We search 10 films that contain silicon for one with an ionisation energy of 8.4 eV within 0.1 eV, calculating the ionisation energy with PBEsol in VASP for one candidate at a time. For each candidate, the mean nearest-neighbour distance is known from earlier calculations and appears in the table below.

```
candidate	crystal structure	film	mean nearest-neighbour distance (Å)
SiC(10-10)	NiAs type	4.9 Å	1.97
BeSiAs2(110)	I-42d	7.5 Å	2.25
Si3C(11-20)	P3m1	6.8 Å	1.97
TiSiO4(100)	Cmmm	6.2 Å	1.75
TiSiC2(10-10)	P6_3mc	8.4 Å	1.90
Si7C(11-20)	R3m	3.7 Å	2.10
Si4Cl(111)	–	13 Å, H-capped, Cl at the surface	2.24
Cu2SiSeS2(010)	Imm2	11.0 Å	2.18
ZrSiSO3(110)	–	9 Å, S at the surface	1.80
SiO2(0001)	P3_121	10.9 Å	1.60
```

For films that contain silicon, earlier results link a larger mean nearest-neighbour distance to a lower ionisation energy in most cases, which directs the search.

We start with Si7C(11-20), whose ionisation energy comes out at 5.2 eV. To bring the value up, we select SiO2(0001), whose mean nearest-neighbour distance of 1.60 Å is smaller, and obtain 8.4 eV. The result identifies this crystal as the one sought.